# Strain along [11-20] under uniaxial stress required for a target minimum direct gap in LiNbO3 (R3c)

For LiNbO3 (R3c), the strain along [11-20] under uniaxial stress is varied until the minimum direct gap is within 0.010 eV of 3.515 eV. The runs use PBE in the unnamed code. No runs can be made at settings other than 0, +0.8, +1.6 and +2.4 %.

The first run, at +1.6 %, gives 3.485 eV. A second run at +2.4 % is needed to establish the direction, since the first value is too low. It gives 3.445 eV. From a straight line through the two latest points, the target lies at about +1.00 %. At +0.8 %, the nearest setting, the result is 3.533 eV. The results for +0.8 % and +1.6 % enclose 3.515 eV, yet both fall outside the tolerance, and these two settings are neighbours. The best available result is therefore 3.533 eV, from +0.8 %. On a straight line between the two, the target is reached at about +1.10 %.